Sought: which of 11 crystals of space group R-3m has a band gap of 3.4 eV, within 0.2 eV. The band gap is calculated with SCAN in GPAW, one candidate at a time. Relaxation of the structures was done earlier, with r2SCAN, a different method.

Listed below is the mean atomic mass of each candidate, known beforehand.

```
candidate   mean atomic mass (u)
MgS2                        29.5
RbBiF4                      61.7
NaPF4                       21.7
ZnSnTe2                    109.8
Zn2Ga3InO8                  41.6
Ga                          69.7
MgGeO2                      32.2
Sc3Zn2InO8                  36.3
BaSiF6                      34.9
In2TeS                      97.3
Ga4I7                      106.1
```

Earlier results for crystals of space group R-3m show that those with a higher mean atomic mass mostly have a smaller band gap. This was used to guide the choice.

A first calculation, for MgGeO2, gives 1.2 eV. To bring the result up, NaPF4 is calculated next, with a lower mean atomic mass of 21.7 u. It gives 3.4 eV. NaPF4 meets the target of 3.4 eV with 3.4 eV, after two runs.